# Finding the biaxial strain in the (001) plane that gives CdHgTeSe (Pmm2) a chosen density

Target: a density of 6.935 g/cm³ ± 0.009 g/cm³ for CdHgTeSe (Pmm2). Setting varied: biaxial strain in the (001) plane. Method: PBEsol+SOC, run in VASP. Runs are possible only at the following settings: -3, -2, -1 and 0 %.

At 0 % the first run gives 6.877 g/cm³. So far the value is too low, and stretching a crystal usually lowers its density. Hence the next run uses −1 %. Result: 6.918 g/cm³. The step helped but did not reach the target. A run further on, at −2 %, yields 6.963 g/cm³. The search ends without a match. Between −2 % and −1 % the result passes through 6.935 g/cm³, but neither run falls within the tolerance. −1 % comes closest with 6.918 g/cm³, and a straight line between the two results suggests about −1.4 %.